Search among crystals of space group P-1 for a given formation energy

Goal: find one of 11 crystals of space group P-1 with a formation energy of -0.1947 eV/atom, within 0.0300 eV/atom. Candidates are calculated one by one with HSE06+D3(BJ) in the unnamed code. Earlier calculations give the volume per atom of every candidate. The values are listed below.

| candidate | volume per atom (Å³) |
|---|---|
| C4S3N5 | 13.5 |
| HgH4C3Br2N | 15.2 |
| SnAs2H22C16Br6F2 | 13.5 |
| H6Se4C13 | 13.4 |
| PTeH2C8F3 | 13.3 |
| PH2C8SF3 | 12.5 |
| Te3C4N5 | 15.7 |
| HgH4C3NCl2 | 13.9 |
| H3C4S2NO | 12.3 |
| PH2C8OF3 | 12.1 |
| Se3C4N5 | 14.4 |

Earlier results for crystals of space group P-1 show that those with a larger volume per atom mostly have a higher formation energy. This guides the choice.

First we calculate Te3C4N5. The formation energy is 0.6378 eV/atom. The result is above the target. Next is PTeH2C8F3, whose volume per atom is smaller, at 13.3 Å³. It gives -0.2026 eV/atom. The search is complete. This is the crystal it was looking for.